At what strain along [0001] under uniaxial stress does the transverse strain of Sn3Te2S (P-3m1) reach 0.650 %, within 0.070 %? This is determined by calculations with PBEsol in the unnamed plane-wave code. The runs are restricted to the settings -2, -1, +1 and +2 %. Intermediate values cannot be computed.

The first run, at +2 %, gives -0.633 %. The value obtained is too low. Physically, a crystal that is stretched in one direction usually shrinks across it. The search accordingly proceeds to -1 %, with a result of 0.336 %. A linear estimate through the two latest runs gives about -2.0 %. The run at the nearest setting, -2 %, yields 0.671 %. The result lies within the tolerance of the target value, so the search is complete after three runs.